## Search over strain along [100] under uniaxial stress for a target mean nearest-neighbour distance of YbSi (Cmcm)

I wanted to find the strain along [100] under uniaxial stress at which YbSi (Cmcm) had a mean nearest-neighbour distance of 2.734 Å, to within 0.001 Å, and ran MACE-MPA-0 calculations in MACE to find it. I was limited to runs at -0.8, 0, +0.8 and +1.6 %, so no intermediate settings were tried.

The first run, at +0.8 %, gave 2.742 Å. Since stretching a crystal usually moves its atoms apart and the current value was too high, the next run went to 0 %. That run gave 2.738 Å. The last two runs, joined by a straight line, pointed to about −0.80 %. The closest setting I could use was −0.8 %, and it gave 2.734 Å. Since that was close enough to 2.734 Å, no further runs were needed.

The table below lists every run from above, in the order it was made.

| strain (%) | mean nearest-neighbour distance (Å) |
|---|---|
| 0.8 | 2.742 |
| 0 | 2.738 |
| −0.8 | 2.734 |